A search among crystals of the Cu3Au type that contain iron for a chosen lattice parameter a

Using MEAM in LAMMPS 22 Jul 2025, we calculate the lattice parameter a of 8 crystals of the Cu3Au type that contain iron one by one until a value of 3.666 Å, within 0.010 Å, is found.

For every candidate we already know the mean atomic mass, as given in the following table.

| candidate | mean atomic mass (u) |
|---|---|
| Fe3Pd | 68 |
| FePd3 | 94 |
| FeCo3 | 58 |
| AlFe3 | 49 |
| FeNi3 | 58 |
| Fe3Pt | 91 |
| Fe3Ni | 57 |
| FePt3 | 160 |

For crystals of the Cu3Au type that contain iron, earlier results indicate that the lattice parameter a is mostly larger where the mean atomic mass is higher. The choice of candidates follows this trend.

We begin with FePt3, whose lattice parameter a comes out at 3.844 Å. The result lies above the target, and we therefore turn to a crystal with a lower mean atomic mass: FePd3, whose mean atomic mass is 94 u. It gives 3.847 Å. With FePd3 the value moves away from the target, which shows that the mean atomic mass is not the only factor. We carry on with the search. To bring the value down, the next candidate is AlFe3, with a lower mean atomic mass, namely 49 u. Its result is 3.663 Å. Since the result falls within the tolerance, the search ends with this crystal.